**Finding the strain along [1-100] under uniaxial stress that gives MoTe2 (P6_3/mmc) a chosen density**

At which strain along [1-100] under uniaxial stress does the density of MoTe2 (P6_3/mmc) reach 7.422 g/cm³, within 0.008 g/cm³? Calculations with r2SCAN+rVV10 in the unnamed plane-wave code answer this. The possible settings are 0, +1.2, +2.4 and +3.6 %. Values between them were not calculated.

A first calculation at 0 % yields 7.569 g/cm³.

So far the value was too high. The search moved to +1.2 % because stretching a crystal usually lowers its density. This run gave 7.517 g/cm³.

A straight line through the last two runs reaches the target at about +3.4 %. The nearest available setting is +3.6 %. It gives 7.418 g/cm³.

This is within the tolerance, and the search ended.